Searching crystals that contain cobalt for a chosen transverse speed of sound

This entry searches 9 crystals that contain cobalt for a transverse speed of sound of 3.040 km/s. A deviation of 0.060 km/s is accepted. Each candidate is calculated in turn with BEEF-vdW in VASP.

Each candidate has a volume per atom from earlier calculations. These values are collected in the table.

```
candidate            volume per atom (Å³)
Fe2CoPb (F-43m)                      14.5
Al4Co2AgRu (I4/mmm)                  13.3
In2Co (P4/mmm)                       20.2
GaFeCo2 (Heusler)                    11.8
Fe2CoSn (F-43m)                      13.5
FeCo2Pb (Heusler)                    14.5
Fe2CoGe (F-43m)                      11.7
Al4Co2RhRu (I4/mmm)                  12.7
InFeCo2 (Heusler)                    13.5
```

This search draws on earlier results for crystals that contain cobalt. In those, the transverse speed of sound was mostly lower when the volume per atom was larger. The next candidate is chosen accordingly.

For Fe2CoSn, the first candidate, the transverse speed of sound is 2.587 km/s. The result falls short. Next comes Fe2CoGe, with a smaller volume per atom of 11.7 Å³. The calculation gives 3.016 km/s. This crystal meets the target of 3.040 km/s. The search ends here.